Matching a set maximum zone-centre phonon frequency without LO shift among crystals that contain germanium

Target: a maximum zone-centre phonon frequency without LO shift of 273.1 cm⁻¹, within 30.0 cm⁻¹, among 13 crystals that contain germanium. Candidates are run one by one with PBE in VASP. The mean nearest-neighbour distance of each candidate, known from earlier calculations:

| candidate | mean nearest-neighbour distance (Å) |
|---|---|
| SiGe (Ama2) | 2.3973 |
| CsGeI2Cl (Pmmm) | 3.0865 |
| Hf2SiGeO8 (I-4) | 1.8057 |
| GeSn2Pb (P3m1) | 2.7685 |
| Si2Ge (P-3m1) | 2.3861 |
| Ge7Sn (P3m1) | 2.5142 |
| ScHgGe (half-Heusler) | 2.8324 |
| Ge2PbSe3 (P-3m1) | 2.8904 |
| NiSiGe (half-Heusler) | 2.4288 |
| ZrGeO4 (I-4m2) | 1.9524 |
| Li4GeCS6 (Cm) | 2.0941 |
| SiGe (Pmm2) | 2.3993 |
| GeSiC2 (P-4m2) | 1.9267 |

Guide for crystals that contain germanium, from earlier results: a larger mean nearest-neighbour distance mostly comes with a lower maximum zone-centre phonon frequency without LO shift. For SiGe (Ama2), the first candidate, the result is 456.6 cm⁻¹. Too high, so next is GeSn2Pb, with its larger mean nearest-neighbour distance (2.7685 Å). It comes out at 191.2 cm⁻¹. A straight line through the last two results puts the target at a mean nearest-neighbour distance of about 2.6540 Å. Of those left, Ge7Sn comes nearest (2.5142 Å) and gives 266.1 cm⁻¹. With this result the search is complete: this crystal meets 273.1 cm⁻¹.